The target is a band gap of 0.34 eV, with a tolerance of 0.08 eV. We compute candidates from 9 crystals of two elements one after the other, using r2SCAN+rVV10 in VASP. The crystal structures stem from an earlier relaxation with HSE06+D3.

The following table gives the known mean atomic mass of each candidate:

| candidate | mean atomic mass (u) |
|---|---|
| Se2C (Pnma) | 57 |
| HfSe2 (R-3m) | 112 |
| WS2 (P6_3/mmc) | 83 |
| MoS2 (R3m) | 53 |
| In2Se3 (P-3m1) | 93 |
| Se2C (P4_2/mnm) | 57 |
| Se2C (Pbcn) | 57 |
| Sb2Se3 (Pnma) | 96 |
| CO2 (R-3c) | 15 |

Among crystals of two elements, a higher mean atomic mass has mostly gone together with a smaller band gap in earlier results, and the search makes use of this.

The search opens with Se2C (P4_2/mnm). Its band gap is 2.55 eV. To lower the result, we pick In2Se3, whose mean atomic mass is higher at 93 u. The calculation gives 0.39 eV. This crystal is the one the search looks for, and the search ends after two runs.